Using PBEsol in Quantum ESPRESSO, we look for the strain along [0001] under uniaxial stress that brings the Poisson's ratio of GaN (wurtzite) to 0.2710, within 0.0010. We can run calculations at -3, -2, -1 and 0 % and at no other settings.

At -3 %, the first value obtained is 0.2789. The first setting tried sits at the edge of the range, and the result was too high. Only settings on one side are left to try. -1 % comes next and yields 0.2687.

With the target bracketed by the runs at -3 % and -1 %, a run at -2 % in between follows. It gives 0.2740. Since -2 % and -1 % are next to each other among the settings and the target of 0.2710 lies between their results, there is nothing further to try. Neither is within the tolerance. The nearer result is 0.2687, for -1 %, and a straight line between the two reaches the target at about -1.4 %.